PET-OMat-S+D3(BJ) calculations in UPET, one candidate at a time, are used to find which of 13 crystals that contain nitrogen reaches a transverse speed of sound of 3.67 km/s within 0.07 km/s.

Known values of mean atomic mass for all candidates are given below.

| candidate | mean atomic mass (u) |
|---|---|
| ScAl2InN4 (P4/mmm) | 34 |
| Y3Sc2InN6 (P2/m) | 46 |
| Sr3NCl3 (Pm-3m) | 55 |
| SiGe5N8 (I-4) | 36 |
| Si5GeN8 (I-4) | 23 |
| YScInN3 (P3m1) | 48 |
| YScIn2N4 (P4mm) | 52 |
| Sc4InN5 (I4/m) | 36 |
| YScGaN3 (P3m1) | 41 |
| Sc2Al2InN5 (R-3m) | 33 |
| Ge3N4 (I-43d) | 39 |
| Mg2SiSnN4 (Pc) | 31 |
| Al3InN4 (P-43m) | 31 |

Among crystals that contain nitrogen, a higher mean atomic mass has mostly gone with a lower transverse speed of sound in earlier results, and this guides the search. The first candidate, Si5GeN8, gives 6.13 km/s. Too high. A higher mean atomic mass is needed, so YScInN3 (mean atomic mass 48 u) is calculated, giving 4.01 km/s. Joining the last two results by a straight line gives a mean atomic mass of about 52 u for the target. YScIn2N4, with 52 u, is nearest and gives 3.97 km/s. The value is too high. Sr3NCl3, with a higher mean atomic mass (55 u), gives 2.97 km/s. The search ends without a match. The results so far and the guiding rule place the wanted mean atomic mass between 52 u and 55 u, but no untried candidate falls in this interval. The closest result is that of YScIn2N4, at 3.97 km/s.